We look among 15 crystals that contain potassium for a density of 1.39 g/cm³, within 0.10 g/cm³. The density is computed for a single candidate at a time, using PBE in VASP.

Here are the candidates with their mean atomic mass, which is already known.

| candidate | mean atomic mass (u) |
|---|---|
| KRe3W (Pm-3m) | 156.31 |
| KNa3Ge (Pm-3m) | 36.14 |
| KC2 (I4/mmm) | 21.04 |
| K2IBr (R-3m) | 71.25 |
| K2Sm (cubic Laves) | 76.19 |
| KPd2Se2I (I4/mmm) | 89.46 |
| KFeO2 (Pmmm) | 31.74 |
| K3Ca3Se (Pm-3m) | 45.21 |
| K3TeH (P4/mmm) | 49.18 |
| K3Os (Cu3Au type) | 76.88 |
| K3Rh (Cu3Au type) | 55.05 |
| K3TaO3 (P4mm) | 49.46 |
| K3Te2 (P6/mmm) | 74.50 |
| KLaC (Cmmm) | 63.34 |
| K2Be2Pt (P4mm) | 58.26 |

The choice follows a trend seen in earlier results for crystals that contain potassium. In these crystals, the density mostly rises with the mean atomic mass. A higher mean atomic mass usually means a higher density.

For K3Rh, the first candidate, the density is 2.46 g/cm³.

To bring the value down, we need a lower mean atomic mass. KNa3Ge has 36.14 u and gives 1.54 g/cm³.

A linear estimate puts the ideal mean atomic mass at about 33.06 u. Among those left, KFeO2 is nearest with 31.74 u. It gives 3.22 g/cm³.

KFeO2 breaks the rule of thumb. Its result is further from the target. Other things besides the mean atomic mass matter. The search continues. To bring the value down, we need a lower mean atomic mass. KC2 has 21.04 u and gives 1.47 g/cm³.

The result is within the tolerance of the target value. This crystal is the answer.